# Screening crystals that contain fluorine by density

We search 12 crystals that contain fluorine for a density of 2.9 g/cm³, within 0.1 g/cm³, using SevenNet-0 calculations in SevenNet, one candidate after another.

For every candidate, the mean atomic mass is already available:

\begin{tabular}{lr}
\hline
candidate & mean atomic mass (u) \\
\hline
Cd2AsF (P-6m2) & 80 \\
K2LiFeF6 (P-3m1) & 25 \\
BaCdPF (P4/nmm) & 75 \\
Li2ClF (P4/mmm) & 17 \\
CsBiF6 (R-3) & 57 \\
Cu2SnF6 (P-31m) & 40 \\
Fe2TeSO8F2 (C2) & 31 \\
CsRbScInF6 (F-43m) & 49 \\
AlH2F (P4/mmm) & 12 \\
RbZnCO3F (P-6m2) & 33 \\
Ba3Mg2HgB3O9F3 (R3) & 43 \\
CsTiTlF6 (P3m1) & 55 \\
\hline
\end{tabular}

Earlier results for crystals that contain fluorine show that those with a higher mean atomic mass mostly have a higher density, and this guides the choice.

Starting with Cu2SnF6, the result is 5.0 g/cm³. That is too high, so the next candidate should have a lower mean atomic mass: AlH2F, with 12 u. It gives 1.8 g/cm³. Taking a straight line through the last two points, the target falls at a mean atomic mass of about 22 u. Nearest among the rest is K2LiFeF6 at 25 u, giving 2.8 g/cm³. Here the search ends, since this is the crystal we wanted.